# Finding the thickness of a film with (110) faces that gives InSb (zinc blende) a chosen ionisation energy

The question here is at which thickness of a film with (110) faces the ionisation energy of InSb (zinc blende) reaches 4.71 eV, within 0.01 eV. I answered it with rev-vdW-DF2 calculations in VASP. The crystal structures had been relaxed with r2SCAN before these calculations. Runs are possible only at the following settings: 4.6, 6.9, 9.2 and 11.5 Å.

The first calculation is at 11.5 Å. The result is 4.67 eV.

The first result, taken at the outermost setting, was under the target. The search can only move one way from there, so 9.2 Å followed, giving 4.71 eV. The result matches 4.71 eV within the tolerance. So the search stops after two runs.